## The band gap of W3MoO12 (Cm) as a function of strain along [100] under uniaxial stress

At what strain along [100] under uniaxial stress would the band gap of W3MoO12 (Cm) reach 2.843 eV, within 0.030 eV? Calculations with HSE06@PBE in GPAW were used to find out. The structures used here had first been relaxed with r2SCAN. Only a fixed set of settings was available for the simulations: -2.4, -1.2, 0, +1.2 and +2.4 %.

The first run, at 0 %, gave 2.795 eV.

The first value was too low. Without knowing which way to move, we ran a second calculation at +2.4 %, which gave 3.181 eV.

With the target somewhere between 0 % and +2.4 %, a run at +1.2 % followed. The result was 2.929 eV.

No setting hit the mark. The neighbours 0 % and +1.2 % bracketed 2.843 eV, yet both missed by more than the tolerance allowed. Of the two, 0 % came closest, with 2.795 eV, and a straight line through both results crossed the target near +0.4 %.